# Searching films that contain nitrogen for a chosen ionisation energy

One by one, 11 films that contain nitrogen are calculated with PBE in VASP, with the goal of finding an ionisation energy of 4.123 eV within 0.050 eV.

As a starting point, the following table gives the mean nearest-neighbour distance of each candidate, taken from earlier calculations.

```
candidate          crystal structure                    film  mean nearest-neighbour distance (Å)
GaBPN(11-20)                     R3m                   4.8 Å                                1.702
HfGeN2O(010)                      Cc                   9.3 Å                                1.825
Y2Sc4Al3N9(10-10)                  –   8 Å, Y at the surface                                2.045
AlCuNCl(11-20)                  P3m1                   8.1 Å                                1.983
InN(110)                 zinc blende                   8.9 Å                                2.142
AlGa2P2N(010)                      –  12 Å, N at the surface                                2.152
Ga2AsN(11-20)                    R3m                   7.3 Å                                2.066
Lu2In3N5(010)                   Immm                   9.5 Å                                2.320
ScGaN2(010)                     Pmmn                   4.5 Å                                2.143
Sc3In2N5(110)                 I4/mmm                   6.9 Å                                2.229
ZnGeN2(100)                   Pna2_1                  11.0 Å                                1.868
```

The choice of candidates is guided by earlier results for films that contain nitrogen, in which a larger mean nearest-neighbour distance usually came with a lower ionisation energy. The first candidate is HfGeN2O(010), and its ionisation energy comes out as 4.461 eV. Being above the target, this result leads us to ZnGeN2(100), which has a larger mean nearest-neighbour distance of 1.868 Å. The calculation returns 5.480 eV. Contrary to the expected tendency, ZnGeN2(100) lies further from the target. The mean nearest-neighbour distance alone does not decide the outcome, and we continue. Since the value is too high, we move to a crystal with a larger mean nearest-neighbour distance, namely Sc3In2N5(110) at 2.229 Å. Its result is 4.107 eV. The value for Sc3In2N5(110), 4.107 eV, lies close enough to 4.123 eV, which concludes the search after three runs.